**Which biaxial strain in its plane gives GaSe (single layer) the wanted film height**

For GaSe (single layer), we vary the biaxial strain in its plane and calculate the film height with LDA in VASP until it meets 4.766 Å, within 0.007 Å. The available runs cover -2, -1, 0, +1 and +2 % and no other settings.

The first run, at −2 %, gives 4.803 Å. Because the first run already sits at an extreme setting and its value is too high, the search can only move in one direction. The next run takes 0 % and yields 4.737 Å. From a linear estimate on the last two points, the target lies at about −0.9 %. The run at the nearest setting, −1 %, gives 4.770 Å. The result matches the target of 4.766 Å within the tolerance, and the search stops after three runs.